The biaxial strain in the (100) plane required for TiO2 (I4_1/amd) to have a density of 3.923 g/cm³, within a tolerance of 0.007 g/cm³, is found through a series of r2SCAN calculations in the unnamed plane-wave code. Calculations are available only at the settings -3, -2, -1 and 0 %.

At -3 %, the initial run gives 4.022 g/cm³. It is known that stretching a crystal usually lowers its density. As the result so far is too high, the search moves to -1 %, where the value is 3.924 g/cm³. With the result inside the tolerance, the search is complete after two runs.